We want to find the pressure that brings the lattice parameter a of SnPb3S4 (Cmmm) to 8.2859 Å, with a tolerance of 0.0100 Å, using r2SCAN calculations in VASP 6.6.1. We are restricted to the settings 0, 2, 4 and 6 GPa, and no other runs can be performed.

Starting at 0 GPa, we find 8.3759 Å. At this stage the value is too high. It is known that pressure usually shortens the lattice parameters, and so the setting 4 GPa should bring the value closer to the target. The run gives 8.2117 Å.

From a linear estimate through the last two runs, the target should lie near 2.2 GPa. The closest setting on offer is 2 GPa, which gives 8.2878 Å. This falls within the tolerance, and with it the search ends after three runs in all.